The ionisation energy of films that contain gallium and the search for a target value

The question is which of 13 films that contain gallium reaches an ionisation energy of 7.01 eV, with a tolerance of 0.07 eV. r2SCAN calculations in the unnamed plane-wave code test one candidate at a time. Each candidate's band gap is known from earlier calculations and appears in the following table.

| candidate | crystal structure | film | band gap (eV) |
|---|---|---|---|
| GaAg2BS4(100) | I-4 | 13.7 Å | 1.5 |
| AgGaS2(110) | I-42d | 18.0 Å | 1.9 |
| GdGaO3(11-20) | – | 7 Å, Ga at the surface | 2.2 |
| Al2Ga3InSb6(10-10) | P31m | 13.1 Å | 1.0 |
| GaN(110) | zinc blende | 6.4 Å | 2.0 |
| SrAlGaS4(101) | P4/nbm | 9.2 Å | 3.0 |
| Al3GaP2N2(11-20) | P3m1 | 8.7 Å | 1.4 |
| GaInAg2Se4(100) | I-4 | 9.0 Å | 0.9 |
| Y2ScGaN4(11-20) | R3m | 4.9 Å | 1.2 |
| Ga2In3As5(100) | Imm2 | 8.4 Å | 1.3 |
| GaIn2As3(11-20) | P3m1 | 4.3 Å | 1.9 |
| GaAgBrN(11-20) | R3m | 5.0 Å | 0.9 |
| NbGaO4(001) | P2/c | 7.4 Å | 3.1 |

The choice rests on earlier results for films that contain gallium, in which a larger band gap mostly comes with a higher ionisation energy. Calculated first, Y2ScGaN4(11-20) gives an ionisation energy of 3.45 eV. The result is too low. Next is NbGaO4(001), whose band gap is larger at 3.1 eV, and it gives 7.03 eV. This crystal meets the target within the tolerance, which ends the search.